Search over strain along [001] under uniaxial stress for a specified density of Pb3SeS2 (I4/mmm)

For Pb3SeS2 (I4/mmm), the strain along [001] under uniaxial stress is sought at which the density equals 7.58 g/cm³ to within 0.01 g/cm³. The density is calculated with r2SCAN using the unnamed code. Only the settings 0, +0.5, +1 and +1.5 % were available for the calculations.

The initial run at 0 % returned 7.66 g/cm³. Since the value so far is too high and stretching a crystal usually lowers its density, the search continued with +1 %. This run gave 7.60 g/cm³.

The last two results, joined by a straight line, indicate roughly +1.33 %. At +1.5 %, the closest setting, the result was 7.57 g/cm³. This result falls within the accepted tolerance around the target of 7.58 g/cm³. No further setting was tested.

The runs described above are listed below in the order in which they were carried out.

| strain (%) | density (g/cm³) |
|---|---|
| 0 | 7.66 |
| 1 | 7.60 |
| 1.5 | 7.57 |